Calculations with PET-MAD-S 1.6 in UPET were used to find the share of S replaced by Se at which SnS2 (Fd-3m) has a Debye temperature of 298 K, within 4 K. The calculations are limited to 0, 25, 50, 87.5 and 100 %.

The first run, at 50 %, gave 251 K.

Since one run alone gives no direction and the value was too low, a second run followed at 25 %. It yielded 272 K.

The direction was right, but the step too small. We therefore continued to 0 % and obtained 297 K.

With 297 K at 0 %, the target was reached.